**The lattice parameter a of Ti (hcp) as a function of pressure**

Using LDA in SIESTA 5.4.2, we looked for the pressure at which the lattice parameter a of Ti (hcp) comes to 2.81 Å, allowing a deviation of 0.01 Å. The available runs are restricted to 0, 5, 10 and 15 GPa, and intermediate settings were not computed.

We started at 0 GPa, which gives 2.87 Å.

Given that pressure usually shortens the lattice parameters, a value that is too high points toward 10 GPa, and the run there gave 2.80 Å. This is within the tolerance, which ends the search after two runs.